## Screening crystals of four elements for a given mean nearest-neighbour distance

The question here is which of 15 crystals of four elements has a mean nearest-neighbour distance of 2.2155 Å, within 0.0200 Å. The mean nearest-neighbour distance was calculated with MACE-MPA-0 in MACE, for one candidate at a time.

The following table gives the known mean atomic mass of each candidate.

```
candidate           mean atomic mass (u)
YSc4GaN6 (P2/m)                     35.2
LaSc2InO6 (R32)                     44.0
Ca2TaRuO6 (I4/m)                    45.8
LuScAl2O6 (P2_1/c)                  37.0
RbNa2BO3 (Pmmn)                     27.2
Zr2SiSnO8 (P-1)                     38.1
ZnIn2PbO6 (P-6m2)                   59.8
Ba4Ti3SnO12 (R3m)                   50.2
EuSnSO2 (P4/mmm)                    66.9
Hf2Ti2CN3 (Pmm2)                    63.3
ZrHfNb2N4 (Pmmm)                    63.9
AlB2Sb2As (P3m1)                    61.2
TaNbCN (P3m1)                       75.0
Sr4ScNbO8 (C2/m)                    44.0
Ga3InSbP3 (Cm)                      67.3
```

The choice is guided by earlier results for crystals of four elements: those with a higher mean atomic mass mostly also have a larger mean nearest-neighbour distance. For the first candidate, Ca2TaRuO6, the calculation yields a mean nearest-neighbour distance of 2.0901 Å. This is too low, so the next candidate should have a higher mean atomic mass. We chose ZnIn2PbO6, with a mean atomic mass of 59.8 u, which gives 2.0930 Å. This is below the target, so we turned to Ga3InSbP3, whose mean atomic mass of 67.3 u is higher. Its result is 2.4379 Å. A straight line through the last two results puts the target at a mean atomic mass of about 62.5 u. Of the candidates left, Hf2Ti2CN3 comes nearest (63.3 u), and it gives 2.1757 Å. Fitting a straight line to the last two results gives a mean atomic mass of about 63.9 u for the target. The next candidate is ZrHfNb2N4 (63.9 u), the nearest one remaining, which gives 2.2214 Å. With this result, the crystal is identified after five runs.